I am searching for the pressure that brings the volume per atom of ZnO (wurtzite) to 11.2 Å³, within 0.1 Å³. Each run is an LDA calculation in VASP. The settings open to me are 0, 4, 8 and 12 GPa, and nothing else.

At 8 GPa the result is 10.9 Å³. The current value is too low, and pressure lowers the volume per atom. That points me to 4 GPa, which came out at 11.2 Å³. That meets the target: 4 GPa gives 11.2 Å³, after two runs in total.